**Matching a desired volume per atom across crystals that contain calcium**

Calculations with CP2K at the LDA level were carried out candidate by candidate to find which of 13 crystals that contain calcium has a volume per atom of 34.2 Å³ within 0.8 Å³.

The previously known mean atomic masses of the candidates are collected in the following table.

| candidate | mean atomic mass (u) |
|---|---|
| Ca2SbCl (P3m1) | 59.34 |
| CaMg5N4 (C2) | 21.76 |
| CaGeH2O4 (I-42d) | 22.34 |
| RbCaBr3 (cubic perovskite) | 73.05 |
| CaPbO3 (R-3) | 59.05 |
| CaCl2 (fluorite) | 36.99 |
| Ca3SbCl3 (Pm-3m) | 49.76 |
| CaMnSn (P4/nmm) | 71.24 |
| Ca3GeS (Pm-3m) | 44.98 |
| CaCdC2O6 (R-3) | 27.25 |
| CaGe (Cmcm) | 56.35 |
| Ca3Al (Fm-3m) | 36.80 |
| CaCd2P2 (P-3m1) | 65.37 |

Among crystals that contain calcium, a higher mean atomic mass has mostly gone with a larger volume per atom in earlier results, and the choice of candidates is guided by this. Calculated first, CaGe has a volume per atom of 23.5 Å³. The value lies below the target, and the next candidate, RbCaBr3, has a higher mean atomic mass of 73.05 u. It yields 33.8 Å³. This crystal is therefore the one that was looked for, and the search ends after two runs.